Goal: find the strain along [1-100] under uniaxial stress at which the uniaxial stress of LiTiO2 (R-3m) reaches 4.0 GPa, within 0.4 GPa. Calculations with PBE in SIESTA 5.4.2. We can compute at -1.6, -0.8, +0.8 and +1.6 %, and at no setting in between.

Run 1: −0.8 %, result −2.1 GPa. Current result: too low. Because more stretching needs more tensile stress, +0.8 % is the setting to try next. The run gives 2.0 GPa. Straight-line estimate: +1.58 %. Next run at +1.6 %, the nearest available, returns 4.0 GPa. This is within tolerance of the target, so the search ends.

The table gives all runs described here, in chronological order.

```
strain (%),uniaxial stress (GPa)
-0.8,-2.1
0.8,2.0
1.6,4.0
```